# Finding a target work function among films that contain potassium

We are looking for a crystal among 12 films that contain potassium whose work function is 2.88 eV, give or take 0.10 eV. Each candidate is calculated separately with PBEsol in the unnamed code. Here are the mean nearest-neighbour distances of the candidates, all from earlier calculations.

\begin{tabular}{lrrr}
\hline
candidate & crystal structure & film & mean nearest-neighbour distance (Å) \\
\hline
RbKSbCl6(111) & – & 12 Å, K at the surface & 2.7046 \\
RbKRhF6(10-10) & – & 10 Å, Rb at the surface & 2.1101 \\
KFe2As2(101) & I4/mmm & 3.6 Å & 2.5049 \\
KNi2Se2(100) & I4/mmm & 7.7 Å & 2.4955 \\
CsKNF(100) & – & 7 Å, K at the surface & 2.2971 \\
CsKRhF6(10-10) & – & 10 Å, Cs at the surface & 2.1225 \\
K11Ba6Na4Sb9(100) & – & 9 Å, Na at the surface & 3.4357 \\
K5Ba2Sb3(100) & I4/mmm & 8.7 Å & 3.4933 \\
KNaRhF6(10-10) & – & 10 Å, Na at the surface & 2.0467 \\
KMnCoAs2(100) & I-4m2 & 5.7 Å & 2.5009 \\
K2RhF6(10-10) & P-3m1 & 14.8 Å & 2.1071 \\
Rb4K11Ba6Sb9(100) & – & 9 Å, Rb at the surface & 3.5032 \\
\hline
\end{tabular}

Among films that contain potassium, a larger mean nearest-neighbour distance mostly goes with a smaller work function, according to earlier results. That helps us decide which candidate to try. For KNaRhF6(10-10), the first crystal we try, the result is 6.19 eV. The value is above the target, so we go to a larger mean nearest-neighbour distance. K5Ba2Sb3(100), with 3.4933 Å, gives 2.54 eV. A linear estimate from the last two results points to a mean nearest-neighbour distance of roughly 3.3585 Å. The closest candidate left is K11Ba6Na4Sb9(100), at 3.4357 Å, which gives 2.75 eV. We are below the target. The next crystal, RbKSbCl6(111), has a smaller mean nearest-neighbour distance (2.7046 Å) and gives 5.42 eV. The search stops here with no hit. Judging from the results and the selection rule, the mean nearest-neighbour distance of the wanted crystal should lie between 2.7046 Å and 3.4357 Å, and no candidate left on the list has a mean nearest-neighbour distance in that window. For reference, the nearest value came from K11Ba6Na4Sb9(100): 2.75 eV.